How to screen crystals of four elements for a target estimated Vickers hardness

This search goes through 13 crystals of four elements to find one with an estimated Vickers hardness of 11.5 GPa, within 0.3 GPa. The estimated Vickers hardness is calculated with SevenNet-l3i5+D3(BJ) in SevenNet 0.13.0, one candidate at a time. From earlier calculations we already know the bulk modulus of each candidate. The table lists them.

| candidate | structure | bulk modulus (GPa) |
|---|---|---|
| Al5SbAs2P2 | Imm2 | 72 |
| Al4GaAsP4 | I-4 | 90 |
| AlIn4As4P | Cm | 57 |
| B5SbAs2P2 | Imm2 | 140 |
| Ga5SbAs2P2 | Imm2 | 67 |
| Si4GeSnN8 | Pm | 168 |
| AlIn3Sb2P2 | R3m | 52 |
| In4SbAs2P | Amm2 | 49 |
| AlGaIn6N8 | Pm | 141 |
| Al2GaIn3Sb6 | Cm | 44 |
| Al3Ga5As4P4 | Cm | 76 |
| Al3InSbAs3 | Cm | 62 |
| AlGaIn2Sb4 | Cm | 44 |

Among crystals of four elements, those with a higher bulk modulus have mostly shown a higher estimated Vickers hardness in earlier results. That rule guides the choice here. Starting with AlGaIn6N8, the calculation yields 8.5 GPa. Because the result is too low, we choose Si4GeSnN8, whose bulk modulus of 168 GPa is higher. Its result is 11.4 GPa. That value is close enough to the target of 11.5 GPa, and this crystal is the one the search was after. It took two runs.